The strain normal to the plane of ZrHfTi2Si8 (Amm2) as a function of biaxial strain in the (001) plane

We seek the biaxial strain in the (001) plane for which the calculated strain normal to the plane of ZrHfTi2Si8 (Amm2) equals 1.5 % within 0.2 %. All runs use PET-OMat-S in UPET. For this question, the available settings are -2, -1, +1 and +2 % only.

A first calculation at -2 % gives 1.8 %. So far the value is too high. It is known that a crystal that is stretched in a plane usually gets thinner across it. The search therefore moves to -1 %, with the result 0.9 %. The target of 1.5 % falls between the results of two adjacent settings, -2 % and -1 %. Both miss the tolerance. The nearer result belongs to -2 % and is 1.8 %. On a straight line between the two results, the target is reached at about -1.7 %.